Matching a required formation energy within crystals of space group P-3

Among 8 crystals of space group P-3, a formation energy of -0.865 eV/atom, within 0.080 eV/atom, is sought. Each candidate is calculated in turn with PBEsol in VASP. Earlier calculations provide the volume per atom listed below for each candidate.

```
candidate      volume per atom (Å³)
BaIn2Si2O8                    16.91
Rb2Sn2Pb2O7                   21.45
SrAl2Ge2O8                    14.63
BaSr2Si6N2O12                 13.00
BaAl2Si2O8                    14.69
Na2SnAs2S6                    22.30
BaGa2Si2O8                    15.24
KNa3Te2O6                     16.09
```

Earlier results for crystals of space group P-3 show that a larger volume per atom mostly goes with a higher formation energy. This guides the choice of candidates. For BaSr2Si6N2O12, the first candidate, the formation energy is -2.770 eV/atom. The value lies below the target, so Rb2Sn2Pb2O7 is chosen for its larger volume per atom, 21.45 Å³. It yields -1.473 eV/atom. The result lies below the target, so Na2SnAs2S6 is tried next, as its volume per atom is larger (22.30 Å³). It gives -0.561 eV/atom. The search found no match. By the results and the search rule, the wanted crystal should have a volume per atom from 21.45 Å³ to 22.30 Å³, and no untried candidate lies in that range. The closest result was -0.561 eV/atom, for Na2SnAs2S6.